Control of the lattice parameter a of ZnSe (wurtzite) by way of the share of Zn replaced by Hg

For ZnSe (wurtzite), the lattice parameter a is to be brought to 4.03 Å, within 0.02 Å, by varying the share of Zn replaced by Hg. Calculations with r2SCAN in VASP supply the values. Calculations are available only at 0, 25, 50, 75 and 100 %.

At 25 %, the starting point, the result is 4.08 Å. Since the value is too high and one run cannot indicate the direction, 50 % is tried next and gives 4.16 Å.

A linear estimate from the last two results puts the target near 9 %. The closest setting available, 0 %, gives 4.00 Å. No available setting reaches the target of 4.03 Å within the tolerance. It lies between the results for the neighbouring settings 0 % and 25 %. The closer of these is 0 %, which gives 4.00 Å. By linear interpolation, the target would be reached at about 9 %.